## Selection of a crystal with a specified longitudinal speed of sound from crystals that contain arsenic

The aim was to identify, among 10 crystals that contain arsenic, a crystal whose longitudinal speed of sound equals 4.137 km/s to within 0.050 km/s. Calculations at the PET-OMAD-S level were run with UPET 0.3.1 for one candidate at a time. The volume per atom of each candidate is known from earlier calculations and is listed below.

| candidate | structure | volume per atom (Å³) |
|---|---|---|
| In5As3N2 | R3m | 22.72 |
| NaSrAs | half-Heusler | 30.42 |
| AlGaAsP | Pm | 21.50 |
| AlGaIn4AsP5 | Cm | 24.02 |
| Ga6SbAs2P3 | P3m1 | 22.23 |
| Ga7As3N4 | R3m | 15.72 |
| In4As3P | Pm | 27.51 |
| Ga2InSbAs2 | I-4m2 | 26.45 |
| AlGa2As3 | P3m1 | 22.79 |
| In3SbAs2 | Cm | 30.31 |

The selection is guided by earlier results for crystals that contain arsenic, in which a larger volume per atom mostly went with a lower longitudinal speed of sound.

The search was started with Ga7As3N4. Its longitudinal speed of sound was found to be 5.222 km/s. A result above the target was obtained, so In5As3N2 was selected, having a larger volume per atom of 22.72 Å³. The calculation gave 4.131 km/s. This crystal is therefore the one that was sought, and the search is ended.